The biaxial strain in the (0001) plane is sought at which the band gap of MgCdTe2 (P3m1) comes to 1.45 eV (tolerance 0.01 eV). Method: PBE+D3(BJ) in SIESTA. Only the settings -1.6, -0.8, 0, +0.8 and +1.6 % are available for runs.

At -1.6 %: 1.50 eV. With the extreme setting the value is too high, which leaves settings on one side only. 0 % comes next and gives 1.48 eV. Drawing a straight line through the last two results gives roughly +2.40 %. The closest setting, +1.6 %, yields 1.37 eV. A straight line through the last two runs reaches the target near +0.44 %. The nearest available setting, +0.8 %, gives 1.45 eV. The target of 1.45 eV is met within the tolerance, and the search stops here.